Using r2SCAN in the unnamed plane-wave code, we look for the biaxial strain in the (0001) plane that brings the minimum optical phonon frequency of NbN (WC type) to 509.22 cm⁻¹, within 1.00 cm⁻¹. We're limited here, because the only settings available for a run are -0.5, 0, +0.5 and +1 %.

The first run is at 0 %, and it comes out at 519.37 cm⁻¹. We're too high, and we need a second point to see the trend, so we run at +1 %. The result is 506.22 cm⁻¹.

The results at 0 % and +1 % bracket the target. Running at +0.5 %, between the two, gives 512.89 cm⁻¹. No available setting reaches the target. Between +0.5 % and +1 %, which are neighbours, the results straddle 509.22 cm⁻¹ without either landing within the tolerance. The closer result belongs to +1 %, at 506.22 cm⁻¹, and if we draw a straight line between the two points, the target falls at about +0.78 %.